Using the unnamed code with PBE, we search for the pressure giving Ba2TiPbO6 (P4/mmm) a change in volume per atom of -3.57 %, within 0.20 %. We can run at 2.5, 5, 7.5 and 10 GPa only.

The first run, at 10 GPa, gives -6.54 %. Starting from an extreme setting left just one direction open once the first value proved too low. Next in line is 5 GPa, which yields -3.62 %. The target of -3.57 % is thus met within the tolerance after two runs.